Which strain along [11-20] under uniaxial stress brings ZnO (wurtzite) to the desired uniaxial stress

At which strain along [11-20] under uniaxial stress does the uniaxial stress of ZnO (wurtzite) reach −2.7 GPa, within 0.2 GPa? To answer this I ran calculations with Tersoff in LAMMPS. The calculations can only be carried out at -1.5, -0.75, +0.75 and +1.5 %, so the answer is limited to these settings.

The calculation at +1.5 %, the first of the series, gave 0.8 GPa. It is known that more stretching needs more tensile stress. As the value was too high, the next run used +0.75 %, and the result was 0.7 GPa.

The direction was right, though the step was too small. A run further on, at −0.75 %, gave −1.2 GPa. A linear estimate from the last two runs places the target at about −1.93 %. I ran the nearest available setting, −1.5 %, and obtained −2.8 GPa. With this result the target is met within the tolerance, after four runs.